### MgZnO2 (P4mm): transverse strain as controlled by strain along [001] under uniaxial stress

The question addressed here is what strain along [001] under uniaxial stress gives MgZnO2 (P4mm) a transverse strain of -0.46 %, to within 0.05 %. Each step is a calculation with PBEsol, carried out in VASP 6.6.1. The available settings are limited to -1.5, -0.75, +0.75 and +1.5 %.

The search begins at -1.5 %, which yields 0.49 %. The value so far is too high. Since a crystal that is stretched in one direction usually shrinks across it, the next run used +0.75 %, which gave -0.23 %. The last two runs, joined by a straight line, point to about +1.47 %. Taking the nearest available setting, +1.5 %, gives -0.45 %. The result falls within the tolerance, which completes the search.